## Tuning the minimum direct gap of GaAs (zinc blende) by biaxial strain in the (001) plane

At which biaxial strain in the (001) plane does the minimum direct gap of GaAs (zinc blende) come to 0.504 eV, within 0.010 eV? Calculations with PBEsol in FLEUR are used to answer this. Results can be obtained for -4.5, -3, -1.5 and 0 %, and for no setting in between or beyond.

The search begins at 0 %, which gives 0.408 eV. Starting from an extreme setting gave a value that is too low. That leaves settings on one side only, and the next run, with -1.5 %, gives 0.473 eV. Since the last step fell short of the target, the next setting is -4.5 %. The result is 0.552 eV. The last two runs define a straight line that meets the target at about -2.7 %. Running at the nearest available setting, -3 %, gives 0.521 eV. Between -3 % and -1.5 % no further setting is available, and the target of 0.504 eV falls between their results. Neither is close enough. -3 % comes nearest with 0.521 eV. A linear estimate puts the target at roughly -2.5 %.

Runs described in this section are collected below in the order they were carried out.

| strain (%) | minimum direct gap (eV) |
|---|---|
| 0 | 0.408 |
| -1.5 | 0.473 |
| -4.5 | 0.552 |
| -3 | 0.521 |